# Which of the crystals of three elements reaches a target volume per atom

We search 11 crystals of three elements for one with a volume per atom of 15.222 Å³ within 0.400 Å³, calculating the volume per atom with MACE-MPA-0 in MACE 0.3.16 for one candidate at a time. The table below lists the mean atomic mass of each candidate, which is known beforehand.

```
candidate,mean atomic mass (u)
Ru4Ge3Sn (R3),92.61
AlGa2P3 (C222),43.23
Hf2SiPb (Pmn2_1),148.07
ScAuS2 (R-3m),76.51
Cu12Sn3Sb (Pmm2),77.53
Al7GaN8 (P4/mmm),23.17
ZnCuO2 (Pmmn),40.23
AlBAs2 (P-3m1),46.91
Li2GeO3 (Cmc2_1),22.42
MgCu4Sn (F-43m),66.20
HfSiO4 (P-42_1m),45.10
```

In earlier results for crystals of three elements, the volume per atom is mostly larger where the mean atomic mass is higher. This guides which candidate we examine next.

Starting with Li2GeO3, we find a volume per atom of 11.129 Å³.

The value falls short of the target, and we choose HfSiO4, whose mean atomic mass is higher at 45.10 u. It gives 10.123 Å³.

For HfSiO4, the value departs from the target instead of approaching it, so mean atomic mass only partly guides the choice. We proceed with further candidates. Since the result is too low, the next candidate has a higher mean atomic mass. For Cu12Sn3Sb (77.53 u), we obtain 14.537 Å³.

Being below the target, this points to a crystal with a higher mean atomic mass, and Ru4Ge3Sn, at 92.61 u, yields 15.361 Å³.

With this result, the search finds the crystal that matches the target of 15.222 Å³.